This section looks for a crystal among 8 crystals of two elements whose shear modulus is 40.0 GPa, within 1.0 GPa. Candidates are calculated one after another with rVV10 in VASP.

Each candidate's volume per atom comes from earlier calculations and is shown in the following table.

```json
[
  {"candidate": "PbTe (rock salt)", "volume per atom (Å³)": 36.09},
  {"candidate": "WSe2 (P6_3/mmc)", "volume per atom (Å³)": 21.52},
  {"candidate": "As2Te3 (R-3m)", "volume per atom (Å³)": 29.78},
  {"candidate": "MnI2 (C2/m)", "volume per atom (Å³)": 33.74},
  {"candidate": "CoCl2 (R-3m)", "volume per atom (Å³)": 20.69},
  {"candidate": "WS2 (P6_3/mmc)", "volume per atom (Å³)": 18.63},
  {"candidate": "WTe2 (P6_3/mmc)", "volume per atom (Å³)": 26.82},
  {"candidate": "NiSi2 (fluorite)", "volume per atom (Å³)": 13.72}
]
```

Guided by earlier results for crystals of two elements, the search assumes that a larger volume per atom mostly means a lower shear modulus. The search begins with WTe2, which gives 28.0 GPa. Too low. The search turns to WS2, whose volume per atom of 18.63 Å³ is smaller, and finds 39.3 GPa. This crystal is the one that was looked for, found after two runs.